**Pressure required for a given lattice parameter c of Si7PbC8 (P3m1)**

At which pressure does the lattice parameter c of Si7PbC8 (P3m1) equal 20.298 Å, within 0.030 Å? r2SCAN calculations in the unnamed plane-wave code are used to answer this. Runs are available at 0, 5, 10 and 20 GPa and at no intermediate or further settings.

A first run at 0 GPa results in 20.850 Å. Because pressure usually shortens the lattice parameters, a value that is too high indicates which side to search. The next setting was 10 GPa, and the result was 20.551 Å. A straight line through the last two runs reaches the target at about 18.5 GPa. The nearest available setting is 20 GPa, which gives 20.299 Å. At 20 GPa, the result of 20.299 Å meets the target of 20.298 Å. In total three runs were needed.